The aim was to find which of 10 crystals of space group P1 had a volume per atom of 28.10 Å³, within 0.70 Å³. The volume per atom was calculated with PET-MAD-S 1.6 in UPET for one candidate at a time.

The mean atomic mass of each candidate was already known and is listed in the following table.

```
candidate     mean atomic mass (u)
Be2SiSnSbAs3                    64
Zr2HfTiO8                       45
Al3Ga5P4N4                      38
In8SbAs4PN2                     87
CdCu2GeS4                       55
CdAg2SnSe2S2                    84
In2Cu2Te2SeS                    90
AlInCu2SeS3                     56
Cd4HgTe4Se                     124
Zn4Si2GeSnN8                    39
```

The choice of candidates was guided by earlier results for crystals of space group P1, in which the volume per atom was mostly larger where the mean atomic mass was higher.

The first candidate was Zr2HfTiO8, whose volume per atom came out as 11.40 Å³.

Being too low, the result led to the choice of In2Cu2Te2SeS, a crystal with a higher mean atomic mass of 90 u, which yielded 26.30 Å³.

As the value fell short of the target, the next candidate was Cd4HgTe4Se, whose mean atomic mass was higher at 124 u. The result was 33.97 Å³.

The search ended without a match. The results so far, together with the rule that guided the search, placed the mean atomic mass of the wanted crystal between 90 u and 124 u, but none of the untried candidates had a mean atomic mass in that range. The closest result was that of In2Cu2Te2SeS, at 26.30 Å³.